The question is at which share of Si replaced by Pb the density of Si6GeSn (P-42m) reaches 6.3 g/cm³, to within 0.2 g/cm³. We answer it by calculation with PBEsol in VASP. It is worth stating the constraint explicitly: the only settings available for runs are 0, 16.7, 50, 83.3 and 100 %.

The first run, at 16.7 %, gives 4.7 g/cm³. The result lies below the target, and one run alone does not tell us the direction. At 50 % we get 6.4 g/cm³. That lies within the tolerance of the target, so the search ends here. For exactly 6.3 g/cm³, interpolation between the runs gives a setting of about 48.0 %.